Find the biaxial strain in the (110) plane for which the density of CsScBr2Cl (P4/mmm) is 4.04 g/cm³, to within 0.01 g/cm³. The density comes from rev-vdW-DF2 calculations in VASP. The available settings are 0, +0.75, +1.5 and +2.25 %. There are no runs at any other setting.

The first calculation, at 0 %, yields 4.15 g/cm³. The value so far is too high. Since stretching a crystal usually lowers its density, the next setting to try is +0.75 %, on the side that this points to. It gives 4.11 g/cm³. A straight line through the last two runs reaches the target at about +2.06 %. The nearest available setting is +2.25 %, which gives 4.04 g/cm³. This lies within the tolerance of the target, and the search is done.

The table below repeats each run from the text above, in chronological order.

| strain (%) | density (g/cm³) |
|---|---|
| 0 | 4.15 |
| 0.75 | 4.11 |
| 2.25 | 4.04 |